**Finding the biaxial strain in the (001) plane that gives In2Ge2O7 (C2/m) the wanted minimum direct gap**

At which biaxial strain in the (001) plane does In2Ge2O7 (C2/m) have a minimum direct gap of 4.867 eV? We accept a deviation of 0.007 eV. The calculations use r2SCAN0 in the unnamed plane-wave code. We did not relax the structures with the same method. The relaxation was done before, with r2SCAN. You can run the calculation at 0, +0.5, +1 and +1.5 %, but at no other setting.

The search starts at +0.5 %, with a result of 4.964 eV. The result is above the target. To find the direction, we run at +1.5 %. This gives 4.866 eV. This is close enough to 4.867 eV. We stop after two runs.